Target: a mean nearest-neighbour distance of 2.5829 Å for SnS2 (CdI2 type), within 0.0050 Å. To get there, the share of S replaced by Se is changed and each run is calculated in the unnamed code with r2SCAN+rVV10. We can set up runs at 0, 12.5, 50, 87.5 and 100 % and at no other setting.

The first setting tried is 87.5 %, which gives 2.6733 Å.

Too high so far, and one run does not show which way to go. A second run at 12.5 % gives 2.5833 Å. That is within the tolerance of the target, so the search stops here.